Using MACE-MPA-0 in MACE 0.3.16, we look for the share of P replaced by Sb at which InP (zinc blende) has a bulk modulus of 69.0 GPa, give or take 1.0 GPa. Calculations are available only at the following settings: 0, 25, 50, 75 and 100 %.

Our first setting is 75 %. The result is 44.2 GPa. The value is too low. With only one run we cannot tell the direction, so we try 50 % next and get 49.2 GPa. Still short of the target after a step in the right direction, we go on to 0 %. The result is 68.8 GPa. With that, the target is reached within the tolerance and the workflow stops.

For reference, all of the runs are collected here in the order they were carried out.

```
share replaced (%),bulk modulus (GPa)
75,44.2
50,49.2
0,68.8
```